The share of As replaced by N is adjusted until the mean nearest-neighbour distance of AlGa2As2P (I-4m2) lies within 0.020 Å of 2.424 Å. Each run uses PET-OMAD-S as implemented in UPET 0.3.1. The calculations are available only at the following settings: 0, 25, 50, 75 and 100 %.

Starting at 100 %, the calculation returns 2.016 Å. The first run was made at an extreme setting. Its result was too low. This left only the settings on one side as candidates. The next choice was 75 %, which gave 2.067 Å. The target has not yet been reached in this direction. Continuing to 25 % gives 2.217 Å. The change was in the right direction but insufficient. The search continues at 0 %, which yields 2.412 Å. With this result, the target of 2.424 Å is met within the tolerance. The search is complete.

The table that follows records each run in the sequence in which it was performed.

```
share replaced (%)  mean nearest-neighbour distance (Å)
100                                               2.016
75                                                2.067
25                                                2.217
0                                                 2.412
```